NaLaSn2O6 (I-42m): band gap against biaxial strain in the (110) plane

For NaLaSn2O6 (I-42m), the band gap should be 1.835 eV, within 0.030 eV. Which biaxial strain in the (110) plane gives this? PBEsol calculations in GPAW 26.7.0 are used to find out. We can run the calculation at -2, -1, 0, +1 and +2 % only.

First run: +2 %. Result: 1.679 eV.

The first value was too low, and it came from an end setting. Only one direction is open. The next run uses 0 % and gives 2.007 eV.

A linear estimate from the last two runs gives about +1.0 %. The closest setting we can use is +1 %. The result is 1.842 eV.

The value lies within the tolerance, so we stop.